So, for CdPb2Te2Se (I4mm), we're looking for the biaxial strain in the (001) plane where the volume per atom comes out at 31.4 Å³, within 0.1 Å³. Each run is an r2SCAN calculation in VASP. Here the choice is fixed in advance: a run is possible at 0, +1, +2 and +3 % and at no other setting.

First we try 0 %, which gives 30.9 Å³. With the value too low, and given that stretching a crystal usually gives it more volume, the next setting to try is +1 %. It gives 31.4 Å³. So we are within the tolerance of the target and can stop here.